## Tuning the mean nearest-neighbour distance of PtTeSe (single layer) by biaxial strain in its plane

The task is to locate the biaxial strain in its plane for which the mean nearest-neighbour distance of PtTeSe (single layer) equals 2.6035 Å, with a tolerance of 0.0007 Å. All runs use PBE+D3(BJ) in VASP. Runs can be carried out at -0.5, 0, +0.5 and +1 %, and at no other settings.

For the first run, at 0 %, the value obtained is 2.6084 Å. It is known that stretching a crystal usually moves its atoms apart. With the current value too high, the search therefore continues at −0.5 %, where the result is 2.6039 Å. In total two runs were needed, as this result falls within the tolerance.